Our question is simple to state: what biaxial strain in the (0001) plane brings the volume per atom of SiO2 (P3_121) to 12.55 Å³, to within 0.02 Å³? Calculations with non-SCC DFTB in DFTB+ will tell us. Runs are available at -0.5, 0, +0.5 and +1 % and at no other settings.

To begin, we try 0 %. The result is 12.29 Å³. Our current value is too low. Because stretching a crystal usually gives it more volume, the next run uses +0.5 %, and the result is 12.42 Å³. From a linear estimate through the last two runs we get about +1.00 %, so we run at the nearest available setting, +1 %. It gives 12.54 Å³. That is within the tolerance, and no further runs are needed.